Which of 10 crystals of space group R-3m has a Debye temperature of 219.84 K, within 10.00 K? To find out, the Debye temperature is calculated with SevenNet-0 in SevenNet 0.13.0 for one candidate at a time.

Each candidate has a volume per atom known from earlier calculations. These values appear in the following table.

```
candidate,volume per atom (Å³)
HfNbB2,13.4
TaCo2Ni,12.1
HfZn3Al3,18.3
Al5Ag2,16.9
Eu2TeSe,32.3
TlBiTe2,36.4
MgGeN2,9.9
In2PTe,26.0
FeRu,12.2
Sr2Pt3O8,14.7
```

In the search that follows, one guide is the trend seen earlier for crystals of space group R-3m: where the volume per atom is larger, the Debye temperature is mostly lower.

1. The search starts with Al5Ag2. Its Debye temperature is 271.94 K.
2. Being too high, the value points to a larger volume per atom. Accordingly, HfZn3Al3 (18.3 Å³) is calculated next, giving 283.74 K.
3. The step to HfZn3Al3 did not bring the value closer to the target, despite the rule of thumb. Evidently the volume per atom is not the only factor, and the search proceeds. With the last value too high, In2PTe is taken next, as its volume per atom (26.0 Å³) is larger. The calculation yields 214.50 K.

Here the target of 219.84 K is met, and the crystal in question has been found after three runs.